The question here is at which biaxial strain in the (001) plane the strain normal to the plane of MnNiO2 (P2/m) reaches 1.17 %, within 0.30 %, and we answer it with PET-OMat-S calculations in UPET 0.3.1. Only the settings -3, -1.5, +1.5 and +3 % are available for runs, so the search is limited to these.

The search begins at +3 %, where the value is -2.36 %. Our current value is too low. Physics points the way here: a crystal that is stretched in a plane usually gets thinner across it. Following that, we moved to +1.5 % and obtained -1.23 %.

A linear estimate based on the last two runs suggests about -1.7 %, so the next run is at -1.5 %, which comes out at 1.31 %. That does it: -1.5 % gives 1.31 %, within the tolerance of the target, after three runs altogether.